# Search over strain along [0001] under uniaxial stress for a chosen band gap of AlBAsN (R3m)

At what strain along [0001] under uniaxial stress does the band gap of AlBAsN (R3m) come to 0.23 eV within 0.01 eV? I determined this with PBEsol calculations in Quantum ESPRESSO. The available runs cover -3, -2, -1 and 0 % and nothing in between.

At 0 % the result is 0.17 eV. My first run used a setting at one end of the available range, and the value came out too low. That left only the settings on one side. I ran -1 % next, and it gave 0.23 eV. This lies close enough to the target of 0.23 eV, and I stopped after two runs.